At which biaxial strain in the (0001) plane does the density of WTeS (R3m) reach 8.993 g/cm³, within 0.010 g/cm³? We answer this with r2SCAN+D3(BJ) calculations in VASP 6.6.1. We pick the answer from -1.5, -1, -0.5 and 0 %, because those are the only settings we can run.

At 0 %, the first calculation yields 8.895 g/cm³. With the value too low, we turn to −1 %, because stretching a crystal usually lowers its density. This run gives 9.023 g/cm³. We take −0.5 % next, as the target lies between the values at −1 % and 0 %. This run gives 8.959 g/cm³. Between −1 % and −0.5 % there is no further setting to try, and neither result falls within the tolerance of the target. The best we have is −1 %, which gives 9.023 g/cm³. Interpolating linearly, 8.993 g/cm³ would lie at about −0.77 %.